# Which share of Fe replaced by Mn gives Fe4Ni7Pt5 (Cmm2) the wanted lattice parameter a

The target was a lattice parameter a of 7.3483 Å for Fe4Ni7Pt5 (Cmm2), within 0.0020 Å, reached by varying the share of Fe replaced by Mn. The calculations used PET-OMat-S in UPET. Runs were possible only at 0, 25, 50, 75 and 100 %.

At 100 %, the first run gave 7.3760 Å.

The search opened at an extreme setting. The value there exceeded the target, so the next run moved inward to 75 %, which yielded 7.3720 Å.

The value approached the target without reaching it, so 25 % was tried next. It returned 7.3475 Å.

This was close enough to 7.3483 Å to end the search. In total it took three runs.